On the biaxial strain in the (001) plane required for a given mean nearest-neighbour distance in BaNaZrBiO6 (F-43m)

The question addressed here is what biaxial strain in the (001) plane gives BaNaZrBiO6 (F-43m) a mean nearest-neighbour distance of 2.236 Å, allowing a deviation of 0.004 Å. It is answered by calculations with PET-MAD-S 1.6+D3(BJ) in UPET. The setting may take the values -2.4, -1.2, 0, +1.2 and +2.4 % and no others.

The value obtained at 0 %, the starting point, is 2.248 Å. So far the value is too high. It is known that stretching a crystal usually moves its atoms apart. The search therefore continues with -1.2 %, and the result is 2.228 Å. Between the adjacent settings -1.2 % and 0 %, the results bracket the target of 2.236 Å, yet both lie outside the tolerance. The best available choice is therefore -1.2 %, which gives 2.228 Å. By linear interpolation, the target corresponds to about -0.7 %.